Tuning the density of Ga2B2AsN3 (Pmm2) by pressure

The aim is to find the pressure at which the density of Ga2B2AsN3 (Pmm2) reaches 4.98 g/cm³, within 0.03 g/cm³. This is determined by calculations with LDA in CP2K. Calculations can be carried out only at the following settings: 0, 2, 4, 6 and 8 GPa.

At 6 GPa, the first run yields 4.83 g/cm³. At this stage the result was too low. It is known that pressure raises the density. Accordingly, the search moved to 8 GPa, where the calculated value was 4.96 g/cm³. As this is within the tolerance of the target value, no further runs were made. The search required two runs.